# Adjusting the share of Ag replaced by Li to reach a wanted Poisson's ratio in AgBr (rock salt)

We want the share of Ag replaced by Li at which AgBr (rock salt) has a Poisson's ratio of 0.234. A deviation of up to 0.009 is acceptable. The calculations use PBEsol in Quantum ESPRESSO 7.5. The allowed settings are 0, 25, 75 and 100 %, and no others.

Start with a run at 0 %. This gives 0.406. The first setting lies at the end of the range. Its value is too high. So the search continues on the one side that is left, with 25 %. This gives 0.383. We are closer, but still short of the target. We push on to 75 % and get 0.310. The last step went the right way, but not far enough. We continue to 100 %. This gives 0.230. The result agrees with the target 0.234 within the tolerance. We stop after four runs.